At which share of Sb replaced by As does the volume per atom of GaInSb2 (R3m) reach 26.8 Å³, within 0.3 Å³? We answer this with calculations using PBE in VASP 6.6.1. Only the settings 0, 12.5, 50, 75 and 100 % can be used for the runs, so we have to pick from this list.

The calculation at 50 % comes first and gives 29.9 Å³.
Since the value is too high and we do not yet know which way to go, we add a run at 100 %, which gives 26.7 Å³.
That is close enough to the target of 26.8 Å³, so the search stops here after two runs.
Interpolating between the runs, the value would be exactly 26.8 Å³ at about 98.4 %.